**Thickness of a film with (10-10) faces needed for a given mean nearest-neighbour distance in Ta2C (CdI2 type)**

Target for Ta2C (CdI2 type): mean nearest-neighbour distance of 2.153 Å, tolerance 0.002 Å. The setting varied is thickness of a film with (10-10) faces. Calculations use PBE in VASP 6.6.1. The grid of settings is fixed at 5.4, 8.1, 10.8 and 13.5 Å, so every run has to use one of these.

Run 1: 10.8 Å, result 2.161 Å. Above target. One run does not show which way to go, so 5.4 Å is tried next: 2.126 Å. 5.4 Å and 10.8 Å bracket the target. Run at 8.1 Å gives 2.152 Å. This result is close enough to 2.153 Å, and the search ends.